Using the unnamed code with HSE06, I determine which of 10 crystals of three elements has an elastic constant C44 of 28.84 GPa, to within 5.00 GPa, by calculating one candidate after another.

Earlier calculations give the following volume per atom for the candidates.

```
candidate          volume per atom (Å³)
NbAl5Co4 (P4/mmm)                12.144
CoPtCl6 (R-3)                    21.416
ZrTiAg (P4/nmm)                  19.150
Zr3C2N (I4/mmm)                  12.561
ScAgO2 (R-3m)                    13.849
Y3InO (Pm-3m)                    21.653
Y3Mg2Al (P-3m1)                  25.936
TiAl5Cu (P4/mmm)                 15.796
Lu3MgO (Pm-3m)                   21.063
ScSiO (R-3m)                     14.595
```

Guide for the search: among crystals of three elements, earlier results show that a larger volume per atom mostly comes with a lower elastic constant C44. The first candidate is NbAl5Co4, which gives 158.03 GPa. With the result above the target, I go to a larger volume per atom and calculate Y3InO (21.653 Å³). It gives 52.72 GPa. Since the result exceeds the target, I choose Y3Mg2Al, with a larger volume per atom of 25.936 Å³. It yields 31.11 GPa. This crystal is the one I was looking for, so the search ends here.